### Selection of a crystal by volume per atom among crystals that contain gallium

This section searches 12 crystals that contain gallium for a volume per atom of 16.308 Å³, within 0.700 Å³. Calculations are done individually with the unnamed code, using PBEsol.

The table below gives the mean atomic mass for each candidate.

```
candidate	structure	mean atomic mass (u)
Ga2Ag2TeSe3	C2	89.96
Ga3P2N	Cmc2_1	47.52
Al2Ga2Sb3As	Cm	79.20
Al3GaO6	R3	24.67
LiMg6GaO8	P4/mmm	21.91
Ga3CuAs2Se2	P-4m2	72.56
GaIn5P6	P31m	69.14
Ga2In4As3P3	P3m1	76.37
Ga2In2AsP3	Pmm2	67.12
AlGaP2S8	C2	34.59
Ba2Sc3GaO8	P3	43.37
VGaCu4O8	I-4m2	35.92
```

The selection uses a trend from earlier results for crystals that contain gallium: where the mean atomic mass is higher, the volume per atom is mostly larger.

First run: Ga2Ag2TeSe3, with a volume per atom of 25.598 Å³. Above target. Next is Ga3P2N, with a lower mean atomic mass (47.52 u). Result: 16.675 Å³. With this result the target of 16.308 Å³ is met. This is the crystal sought.